Searching crystals that contain tin for a wanted formation energy

Sought is a crystal among 13 crystals that contain tin whose formation energy lies within 0.090 eV/atom of -0.570 eV/atom. Calculations use PBEsol in VASP, one candidate after another. From earlier calculations, the candidates have the volumes per atom shown in the table.

<table>
<tr><th>candidate</th><th>volume per atom (Å³)</th></tr>
<tr><td>Hf3GeSnC3 (R3m)</td><td>17.589</td></tr>
<tr><td>HfGe2SnO8 (I-4m2)</td><td>11.527</td></tr>
<tr><td>In2CoAu4Sn (Pmm2)</td><td>19.001</td></tr>
<tr><td>Zn4SnTe4Se (R3m)</td><td>25.096</td></tr>
<tr><td>Au3Sn (Imm2)</td><td>18.750</td></tr>
<tr><td>Sn2Se3S (C2)</td><td>29.558</td></tr>
<tr><td>InCuSnO4 (Pmc2_1)</td><td>11.890</td></tr>
<tr><td>Si3GeSn2 (I-4m2)</td><td>24.971</td></tr>
<tr><td>Li2SnPbO4 (P-6m2)</td><td>14.293</td></tr>
<tr><td>ZrSiGeSnO8 (I-4)</td><td>10.130</td></tr>
<tr><td>TiSn3S8 (R-3m)</td><td>22.219</td></tr>
<tr><td>Si4GeSn2PbO16 (Cm)</td><td>9.815</td></tr>
<tr><td>Sn4Te2SeS5 (Cm)</td><td>25.869</td></tr>
</table>

To choose the next candidate, use the trend seen earlier for crystals that contain tin: those with a larger volume per atom mostly have a higher formation energy. For Zn4SnTe4Se, the first candidate, the calculation gives -0.209 eV/atom. That is too high, so a crystal with a smaller volume per atom comes next: TiSn3S8, with a volume per atom of 22.219 Å³. It gives -0.604 eV/atom. That matches the target of -0.570 eV/atom, and the search stops after two runs.